Finding the pressure that gives ZrHfO4 (R-3m) a target density

At what pressure does the density of ZrHfO4 (R-3m) come to 8.716 g/cm³, within 0.010 g/cm³? To find out, we ran AM05 calculations in SIESTA 5.4.2 at several settings. The settings open to us are 0, 1.5, 3, 4.5 and 6 GPa, and no runs are possible in between.

Starting from 1.5 GPa, the result is 8.611 g/cm³. Our current value is too low. Physics points the way here: pressure raises the density. Following that, we moved to 3 GPa and obtained 8.662 g/cm³. Drawing a straight line through the last two results puts the target near 4.6 GPa, so we run at 4.5 GPa, the closest setting available, and get 8.713 g/cm³. That is close enough to the target of 8.716 g/cm³, and no further runs are needed.

Taken together, the calculations above make up the following sequence of runs.

| pressure (GPa) | density (g/cm³) |
|---|---|
| 1.5 | 8.611 |
| 3 | 8.662 |
| 4.5 | 8.713 |